## Adjusting the share of Ge replaced by Si to reach a wanted density in MgGeN2 (Pna2_1)

The density of MgGeN2 (Pna2_1) depends on the share of Ge replaced by Si. We look for the share of Ge replaced by Si at which it equals 3.7 g/cm³, within 0.1 g/cm³. All runs use PBE in VASP. The calculations are limited to the settings 0, 25, 50, 75 and 100 %.

We begin at 75 %. The result is 3.4 g/cm³. The result is below the target. To learn which way the value moves, we run at 50 %. This gives 3.7 g/cm³. This is within the tolerance. The search ends here.